Here are 11 crystals of space group Pmc2_1 that contain nickel. We want one whose longitudinal speed of sound comes to 5.9 km/s, within 0.1 km/s. Candidates are calculated one after another with PET-OMat-S in UPET.

The mean atomic mass of each candidate is known in advance, as the table shows:

| candidate | mean atomic mass (u) |
|---|---|
| NiPdSn2 | 100.63 |
| NiRuGe2 | 76.26 |
| TiAl2Ni | 40.13 |
| NiRuSi2 | 53.98 |
| NiIrGe2 | 99.04 |
| FeCoNi | 57.82 |
| Ni2SiGe | 54.53 |
| NiPdSiGe | 66.46 |
| CoNiSiGe | 54.59 |
| NiPtSiGe | 88.62 |
| NiIrSiGe | 87.91 |

For crystals of space group Pmc2_1 that contain nickel, the mean atomic mass and the longitudinal speed of sound tend to move in opposite directions. Earlier results show that a higher mean atomic mass mostly means a lower longitudinal speed of sound. The search follows that hint.

The search opens with Ni2SiGe. Its longitudinal speed of sound is 5.6 km/s.

That is too low, so the next candidate should have a lower mean atomic mass. The choice is TiAl2Ni, whose mean atomic mass is 40.13 u. It gives 5.9 km/s.

That makes this crystal the answer. It took two runs to find it.